# Tuning the density of NaNb4O5F (P4/mmm) through the biaxial strain in the (001) plane

To find the biaxial strain in the (001) plane at which NaNb4O5F (P4/mmm) attains a density of 5.892 g/cm³, within 0.020 g/cm³, we performed a series of PET-OMAD-S calculations with UPET. Since runs are possible only at -2, -1, 0, +1 and +2 %, the answer is restricted to these values.

Starting at 0 %, we obtain 5.811 g/cm³.

It is known that stretching a crystal usually lowers its density. As the current result was too low, this pointed to -2 % as the next setting, and the run there gave 5.972 g/cm³.

The straight line defined by the last two results crosses the target at approximately -1.0 %, so the next run was made at -1 %, the nearest available setting. It yields 5.889 g/cm³.

This is close enough to the target of 5.892 g/cm³ to fall within the tolerance, which ended the search.